Steering the density of HfWN2 (P-6) with the biaxial strain in the (10-10) plane

This search looks for the biaxial strain in the (10-10) plane that gives HfWN2 (P-6) a density of 14.165 g/cm³, within 0.030 g/cm³. Each run is a calculation with PBEsol in VASP 6.6.1. Runs were possible at a fixed set of values, namely -1.6, -0.8, 0, +0.8 and +1.6 %.

The first run, at -1.6 %, gives 14.577 g/cm³. The value stands too high at this point. Because stretching a crystal usually lowers its density, the right move is clear. The search goes to -0.8 %. There it finds 14.435 g/cm³. A straight line through the last two runs reaches the target at about +0.72 %. The nearest available setting is +0.8 %, which gives 14.149 g/cm³. This result is close enough to the target of 14.165 g/cm³. The search is over after three runs.